In this exercise, the share of P replaced by As is varied until the lattice parameter a of Ca2PI (R-3m) equals 4.3270 Å within 0.0040 Å. The values are calculated with PET-OMAD-S using UPET 0.3.1. Only the settings 0, 33.3, 66.7 and 100 % may be used for runs. Intermediate values are not accessible.

A first calculation at 33.3 % gives a value of 4.2733 Å. This value is too low. One run alone cannot show which way to go, so we next calculate at 100 %, with the result 4.3289 Å.

With 4.3289 Å at 100 %, the target is met. The search required two runs. For reference, interpolation between the runs gives about 97.7 % as the setting for exactly 4.3270 Å.